## Tuning the mean nearest-neighbour distance of ZrHfC2 (R-3m) by biaxial strain in the (0001) plane

At which biaxial strain in the (0001) plane does the mean nearest-neighbour distance of ZrHfC2 (R-3m) reach 2.321 Å, within 0.002 Å? This is answered here by calculations with LDA in Quantum ESPRESSO. For reference, the available settings are -2, -1, 0, +1 and +2 %, and no others.

The first run, at 0 %, gives 2.299 Å. It is known that stretching a crystal usually moves its atoms apart. With the current value too low, the next setting to try is +1 %, which yields 2.310 Å. A straight line through the last two runs reaches the target at about +2.0 %. The nearest available setting is +2 %, which gives 2.321 Å. The value is now close enough to 2.321 Å, and the search ends after three runs.

All runs described so far appear in the following table, in the order they were carried out.

| strain (%) | mean nearest-neighbour distance (Å) |
|---|---|
| 0 | 2.299 |
| 1 | 2.310 |
| 2 | 2.321 |